Candidates for a given ionisation energy from films that contain nitrogen

We look for a crystal among 15 films that contain nitrogen whose ionisation energy is 5.98 eV, to within 0.10 eV. Each candidate is calculated in turn, using WC in SIESTA 5.4.2. Structural relaxation was done separately, using PBEsol. Earlier calculations give the band gap for every candidate. The following table lists them.

| candidate | crystal structure | film | band gap (eV) |
|---|---|---|---|
| Sc3Al2N5(010) | Immm | 6.6 Å | 0.84 |
| AlGa2P2N(11-20) | P3m1 | 7.3 Å | 1.40 |
| GaInN2(11-20) | P3m1 | 5.0 Å | 0.66 |
| LaTaN2O(110) | Fmmm | 8.4 Å | 1.09 |
| AlGaPN(11-20) | P3m1 | 5.2 Å | 1.05 |
| Sc3InN4(11-20) | R-3m | 8.0 Å | 0.46 |
| SiGeN2O(001) | P2_1 | 14.4 Å | 2.80 |
| CdSiN2(11-20) | R3m | 9.4 Å | 0.38 |
| Al5GaN6(10-10) | P31m | 14.1 Å | 3.04 |
| CdGeN2(11-20) | P3m1 | 6.6 Å | 0.26 |
| AlB2N3(100) | I-4m2 | 8.1 Å | 1.49 |
| Ga2InN3(100) | Cmc2_1 | 14.9 Å | 1.25 |
| Zr2N2O(001) | Pnma | 16.8 Å | 0.78 |
| LiSiNO(100) | Pca2_1 | 7.8 Å | 3.56 |
| Sc2InN3(001) | Immm | 19.2 Å | 0.46 |

Earlier results for films that contain nitrogen show that those with a larger band gap mostly have a higher ionisation energy. This trend guides the choice of candidates.

The search begins with AlGaPN(11-20), which gives an ionisation energy of 5.30 eV.

The target is higher than this result. A candidate with a larger band gap is therefore chosen. AlB2N3(100), at 1.49 eV, gives 5.45 eV.

From a linear estimate through the last two points, the target lies at a band gap of about 3.04 eV. Al5GaN6(10-10), at 3.04 eV, comes closest and returns 5.87 eV.

A straight line through the last two results puts the target at a band gap of about 3.45 eV. Of the crystals left, LiSiNO(100) comes nearest with 3.56 eV, and it gives 6.06 eV.

This is the crystal that was looked for. No further candidates need to be checked.